## Finding the biaxial strain in the (010) plane that gives Cd3TeSe2 (Cmc2_1) a wanted density

Calculations with PBEsol in VASP 6.6.1 are used to determine the biaxial strain in the (010) plane at which the density of Cd3TeSe2 (Cmc2_1) comes to 5.86 g/cm³, within a tolerance of 0.01 g/cm³. A run is possible at each of -2, -1, 0, +1 and +2 %, and these are the only settings we can use.

At 0 %, the initial run gives a value of 5.72 g/cm³. The result up to this point is too low. It is known that stretching a crystal usually lowers its density, so the setting has to be shifted accordingly, and with −1 % the calculation gives 5.79 g/cm³. A linear estimate from the last two runs places the target at roughly −2.0 %, so the next run is at the nearest available setting, −2 %. It gives 5.86 g/cm³. The result is close enough to the target value of 5.86 g/cm³ to fall within the tolerance, and the search is complete after three runs.